**Screening crystals of space group C2 for a chosen value of the shear modulus**

The question here is which of 14 crystals of space group C2 has a shear modulus of 34 GPa, within 5 GPa. The shear modulus is calculated for one candidate at a time with PET-OMat-S in UPET. Earlier calculations give the volume per atom of each candidate, as listed below.

```
candidate	volume per atom (Å³)
Li8V2SbAsO12	9.4
Al3Ga3In2As8	25.1
ZrTi2VSi6Ge2	14.9
Cd2Ge2Bi2AsP	30.0
Ta3Nb3PN5	11.9
Cu2B2Te3S	19.7
InAu10Bi	19.3
ZrHf2CN2	12.1
WSiGe2O8	17.3
ZrTi2NbSi6Ge2	15.5
Zn4Hg2Te4SeS	29.2
ZrTi2TaSi6Ge2	15.4
ScGa2InB4N8	9.0
K2Hg3Ge2Te8	38.9
```

Earlier results for crystals of space group C2 show that those with a larger volume per atom mostly have a lower shear modulus. This guides the choice among the candidates.

The first candidate is ZrTi2NbSi6Ge2, with a shear modulus of 96 GPa. With the value too high, Al3Ga3In2As8 follows, having a larger volume per atom of 25.1 Å³. It gives 34 GPa. With this result inside the tolerance, the search among crystals ends after two runs.